The aim here is to find the biaxial strain in the (001) plane for which TaGa3 (I4/mmm) has an electron mean free path at 300 K of 13.50 nm, within 0.40 nm, using PBEsol calculations in the unnamed code. Runs are limited to -1.2, 0, +1.2 and +2.4 %, and no intermediate settings are available.

The first run, at 0 %, gives 17.31 nm. As the result is too high and the direction of change is not yet known, a second calculation follows at +1.2 %. It yields 13.39 nm.

The deviation from the target is now within the tolerance. In all, two runs were made. An interpolation between the runs places the exact value of 13.50 nm at about +1.17 %.